This search asks which of 9 crystals that contain sodium reaches a volume per atom of 15.77 Å³, within 0.50 Å³. The volume per atom is computed for a single candidate at each step, with PBEsol in VASP.

We already have the mean atomic mass for all candidates, as listed below.

| candidate | mean atomic mass (u) |
|---|---|
| NaLi2F3 (P2_1/m) | 16 |
| Na2Ni2CS (P4mm) | 35 |
| NaCu2 (cubic Laves) | 50 |
| NaCd13 (Fm-3c) | 106 |
| Na2HgO2 (I4/mmm) | 56 |
| NaLi4F5 (I4/mmm) | 15 |
| NaBiTeSe (R3m) | 110 |
| NaNb2CuO6 (R3) | 37 |
| NaLiTa2Se6 (Cmmm) | 87 |

We let earlier results for crystals that contain sodium guide the choice. In those, the ones with a higher mean atomic mass mostly have a larger volume per atom.

For NaLi2F3, the first candidate, we obtain 9.55 Å³. Too low. We move to Na2HgO2, whose mean atomic mass is higher at 56 u, and get 15.43 Å³. That meets the target of 15.77 Å³, and this crystal is the one we were after.